For AlH3 (R-3c), I searched for the thickness of a film with (11-20) faces that sets its band gap to 1.755 eV, within 0.070 eV, using PBE in VASP 6.6.1. Only the following settings could be computed: 4.5, 6.7, 9 and 11.2 Å.

I started at 4.5 Å and got 3.034 eV. At the edge of the available range, the first setting gives a value above the target. The search is thus restricted to one side. Setting 6.7 Å is tried next and yields 2.276 eV. The direction was right, the distance too short. At 9 Å, further on, I get 1.974 eV. That step went the right way but not far enough, so I went further, to 11.2 Å. It gives 1.733 eV. Since this is within the tolerance, there was no need for another run.